The aim here is to find the biaxial strain in the (100) plane that gives ZnCdBi4O12 (Pm) a mean nearest-neighbour distance of 2.131 Å, within 0.001 Å. All runs use PBE, in VASP. The calculations cover only the settings -1.6, -0.8, 0, +0.8 and +1.6 %.

The first setting is −1.6 %. It gives 2.127 Å. So far the value is too low. It is known that stretching a crystal usually moves its atoms apart. The search therefore moves to −0.8 %, which gives 2.131 Å. That is within the tolerance, so no further run is needed.